**Which biaxial strain in the (10-10) plane gives AlGaSbP (R3m) the wanted in-plane stress**

This search looks for the biaxial strain in the (10-10) plane at which the in-plane stress of AlGaSbP (R3m) comes to -4.06 GPa, within 0.40 GPa, using PBE in SIESTA 5.4.2. The available runs cover -3, -1.5, +1.5 and +3 % and no other settings.

The first run, at +3 %, gives 3.44 GPa. The value so far is too high. Since more stretching needs more tensile stress, the search moves to -1.5 %, which gives -2.01 GPa. The last two runs, joined by a straight line, point to roughly -3.2 %. At -3 %, the nearest available setting, the result is -4.16 GPa. This lies within the tolerance of the target, so the search ends here.

All runs described above appear in the table below, in the order in which they ran.

| strain (%) | in-plane stress (GPa) |
|---|---|
| 3 | 3.44 |
| -1.5 | -2.01 |
| -3 | -4.16 |